**Screening crystals of space group C2 by minimum direct gap**

Suppose we need a minimum direct gap of 1.074 eV, within 0.200 eV, and have 12 crystals of space group C2 to choose from. Using PBE in GPAW 26.7.0, we calculate the minimum direct gap of one candidate after another.

Earlier calculations give the volume per atom of each candidate:

\begin{tabular}{lr}
\hline
candidate & volume per atom (Å³) \\
\hline
Al3BiAs2O12 & 15.30 \\
CdHg5Se6 & 28.58 \\
CdHg2Te3 & 33.34 \\
LuYSi2O7 & 13.16 \\
TiSi2O6 & 15.29 \\
CdHg5S6 & 26.04 \\
LaScSi2O7 & 13.13 \\
HfSi5Ge6 & 23.41 \\
CdHg5Te6 & 33.16 \\
ZrTiGe4O12 & 14.13 \\
B3BiO6 & 12.32 \\
TeSe & 31.36 \\
\hline
\end{tabular}

For crystals of space group C2, earlier results suggest that the minimum direct gap is mostly smaller when the volume per atom is larger. We let this guide the search.

Starting with TiSi2O6, we get a minimum direct gap of 4.218 eV. To come down, we choose TeSe, whose volume per atom is larger, at 31.36 Å³. Its result is 0.523 eV. A straight line through the last two results puts the target at a volume per atom of about 28.96 Å³. Of the crystals left, CdHg5Se6 (28.58 Å³) comes nearest, and it gives 0.857 eV. From the last two results, a linear estimate gives a volume per atom of about 26.77 Å³. We take CdHg5S6, the nearest remaining crystal at 26.04 Å³, and get 1.301 eV. The search ends here without a match. From the results so far and the search rule, the crystal we want should have a volume per atom between 26.04 Å³ and 28.58 Å³, but none of the untried candidates falls in that range. The closest result was that of CdHg5Se6, at 0.857 eV.